Among 14 crystals of space group Cm, a crystal with a band gap of 3.08 eV, to within 0.20 eV, was sought. Candidates were calculated one after another with mBJ, using VASP. The calculations used structures that had previously been relaxed with r2SCAN. The mean atomic mass of each candidate was already known and is listed in the following table.

```
candidate     mean atomic mass (u)
Nb2AsP                       72.93
MgZnO2                       30.42
Si7Ge4Sn                     50.49
LuScC3N6                     30.91
ScAlGa2O6                    30.74
Ga3In4Sb4As3                 98.59
Al4Ga2AsP5                   39.76
LaSc3Bi2O9                   55.72
Sn7Te3Se3S                  105.91
Al3GaIn2Sb6                  92.57
YScGa4N6                     41.40
Sc3AlIn3N7                   43.17
Al6GaP7                      32.03
Hf2GeSnO8                    56.36
```

In earlier results for crystals of space group Cm, crystals whose mean atomic mass was higher mostly had a smaller band gap. Candidates were chosen with this in mind.

The first candidate was Al6GaP7, whose band gap came out as 2.42 eV.

Being too low, the result led to the choice of MgZnO2, a crystal with a lower mean atomic mass of 30.42 u, which yielded 3.91 eV.

As the value exceeded the target, the next candidate was LuScC3N6, whose mean atomic mass was higher at 30.91 u. The result was 3.06 eV.

This result identified the crystal that had been sought, after three runs.